The question addressed here is which of 12 crystals that contain platinum reaches a mean nearest-neighbour distance of 2.725 Å, allowing a deviation of 0.010 Å. Candidates were calculated singly with PBEsol in GPAW.

The table below lists the mean atomic mass of each candidate, which is already known.

| candidate | structure | mean atomic mass (u) |
|---|---|---|
| Ta2PtW | P4/mmm | 185.2 |
| TiPt | CsCl type | 121.5 |
| MnCo2Ni2Pt3 | P4mm | 109.4 |
| Y2PdPtBi2 | R3m | 149.5 |
| Ti3Al4Pt | Pm | 55.8 |
| HfCoPtSi2 | I-4m2 | 97.7 |
| Pd5Pt3 | R-3m | 139.7 |
| Ga6CuPt | P-6m2 | 84.6 |
| VCo2PtSi2 | P2_1/m | 70.0 |
| PtSi | I-4m2 | 111.6 |
| AlPt | P4/mmm | 111.0 |
| CdPt7 | Fm-3m | 184.7 |

In earlier results for crystals that contain platinum, crystals with a higher mean atomic mass have mostly shown a larger mean nearest-neighbour distance. This observation is used to choose among the candidates. A first calculation on Pd5Pt3 yields 2.750 Å. The next candidate is TiPt, selected for its lower mean atomic mass of 121.5 u, since the previous value was too high. Its result is 2.720 Å. Since the value is within the tolerance, this crystal is identified as the one sought, and no further candidates need to be examined.